# Finding the right strain along [0001] under uniaxial stress for a target density in Si5Ge3Sn2 (R3m)

My question here is simple: what strain along [0001] under uniaxial stress brings the density of Si5Ge3Sn2 (R3m) to 4.270 g/cm³, give or take 0.006 g/cm³? To find out, I ran PBEsol calculations in Quantum ESPRESSO 7.5. I could only run the calculations at -2.4, -1.2, 0, +1.2 and +2.4 %, so the answer has to come from those settings.

My first run, at -1.2 %, gives 4.243 g/cm³. So far the value was too low. It is well established that stretching a crystal usually lowers its density, so the next setting to try was -2.4 %, and it gave 4.274 g/cm³. This falls within the tolerance, and I stopped there.